The question is which share of Ba replaced by Sr brings the lattice parameter c of Ba2ScNbO6 (P4/mmm) to 8.375 Å, within 0.007 Å. Calculations with MACE-MPA-0 in MACE answer it. The set of possible settings is limited to 0, 25, 50, 75 and 100 %.

At 0 %, the first result is 8.404 Å. The first setting lay at the edge of the range. The resulting value was too high. The search could only continue in one direction. It continued with 50 %. The value there is 8.338 Å. Fitting a straight line to the last two points puts the target at about 22 %. The run at 25 %, the nearest option, gives 8.372 Å. This is within the tolerance. The search ends.